For Ga3InSbN3 (Cm), the aim was to find the biaxial strain in the (001) plane at which the volume per atom reaches 19.1 Å³, to within 0.1 Å³. The calculations were made with r2SCAN in VASP. Only the settings -2.4, -1.2, 0, +1.2 and +2.4 % can be run, and no values in between.

I began at -2.4 %, which gave 18.3 Å³. It is known that stretching a crystal usually gives it more volume. As the value was too low, the next run used 0 %, and the result was 18.7 Å³. A linear estimate based on the last two runs gives about +2.4 %, so I took the nearest available setting, +2.4 %. It gave 19.1 Å³. With this result the target is met within the tolerance, after three runs.